### NbN (NiAs type): finding the pressure that gives a chosen Fermi velocity

This section determines the pressure at which NbN (NiAs type) attains a Fermi velocity of 4.63 ×10⁵ m/s, with a tolerance of 0.01 ×10⁵ m/s. All runs use revPBE in SIESTA. Calculations can be run only at the settings 0, 4, 8 and 12 GPa.

The first run, at 0 GPa, gives 4.37 ×10⁵ m/s. The opening run sat at one end of the range of settings. Its value is too low. This leaves only the settings on one side. The search continues with 8 GPa, which yields 4.54 ×10⁵ m/s.

A linear estimate from the last two runs puts the target near 12.2 GPa. We run at 12 GPa, the closest available setting, and obtain 4.63 ×10⁵ m/s. The tolerance is satisfied. The search therefore ends.